This section finds the share of Ti replaced by Nb that gives TiSi (Cmmm) a lattice parameter b of 4.2768 Å, within 0.0080 Å. All runs used PET-MAD-S 1.6 as implemented in UPET. Only 0, 6.25, 12.5 and 25 % are available as settings for the runs.

Starting at 6.25 %, we obtain 4.2931 Å. Since the result is too high, we tried 12.5 % to see the trend. It gives 4.3311 Å. The value moved away from the target. The next run, at 0 % on the other side, gives 4.2543 Å. Neither 0 % nor 6.25 % gives a result within the tolerance, although the two settings are neighbours and the target of 4.2768 Å lies between their results. The best result is 4.2931 Å, for 6.25 %. A straight line through both results reaches the target at roughly 3.6 %.

Each run from the steps above is given in the table below, in the order performed.

```
share replaced (%)   b (Å)
6.25                4.2931
12.5                4.3311
0                   4.2543
```